### Work function of NbCrSe4 (single layer) as a function of biaxial strain in its plane

At which biaxial strain in its plane does the work function of NbCrSe4 (single layer) reach 5.14 eV, within 0.01 eV? We answer this with calculations using PBEsol in Quantum ESPRESSO. The available settings are -1.2, 0, +1.2 and +2.4 %. Values between them cannot be run.

Starting at +2.4 %, the calculation gives 5.25 eV. The result of the first run, made at the edge of the range of settings, was above the target. This leaves settings on one side only. Of these, 0 % is run next, with the result 5.08 eV.

A linear estimate from the last two runs puts the target near +0.8 %. We use the closest available setting, +1.2 %. It gives 5.15 eV. This lies within the tolerance around the target, and the search is complete after three runs.